We look for the crystal among 13 crystals that contain indium whose band gap is 1.583 eV, within 0.100 eV, and calculate the band gap of one candidate at a time with AM05 in Quantum ESPRESSO 7.5. The crystal structures rest on a relaxation with PBE, carried out before the present calculations.

The known mean atomic mass of the candidates is collected in the following table.

| candidate | mean atomic mass (u) |
|---|---|
| Sc2GaInO6 (Cm) | 37.0 |
| Al8GaInP10 (Pm) | 35.5 |
| NbInS2O2 (Cmmm) | 50.6 |
| Y2AlInN4 (I-4m2) | 47.0 |
| ScAlGaInO6 (Cm) | 35.2 |
| In2AsN (P3m1) | 79.6 |
| GaIn3N4 (P3m1) | 58.8 |
| In2AsN (P-4m2) | 79.6 |
| Y2ScInN4 (I-4m2) | 49.2 |
| InNi3Bi (P-6m2) | 100.0 |
| LiZr2InNi (Cmmm) | 72.6 |
| LuScIn2O6 (P-3m1) | 54.6 |
| Sc2AlInN4 (C2/m) | 36.0 |

The search draws on a trend among crystals that contain indium: in earlier results, those with a higher mean atomic mass mostly show a smaller band gap.

1. A calculation for In2AsN (P3m1), the first candidate, yields 0.000 eV.
2. The result falls short of the target. We turn to a crystal with a lower mean atomic mass, Y2AlInN4 with 47.0 u, and obtain 1.534 eV.

With 1.534 eV, Y2AlInN4 meets the target after two runs.